Which strain along the line at right angles to a shortest lattice vector under uniaxial stress gives BiSbTe2Se (single layer) the band gap we want?

At which strain along the line at right angles to a shortest lattice vector under uniaxial stress does the band gap of BiSbTe2Se (single layer) reach 0.81 eV, within 0.02 eV? We answer this with r2SCAN calculations in GPAW 26.7.0. Keep in mind that runs exist for 0, +1.5, +3 and +4.5 % only.

Starting at 0 %, we obtain 0.91 eV.
With +1.5 %, the next run gives 0.82 eV. This is the only direction left, because the first run used the last setting at one end of the range and its value was too high.
This lies within the tolerance of the target, so no further runs are needed.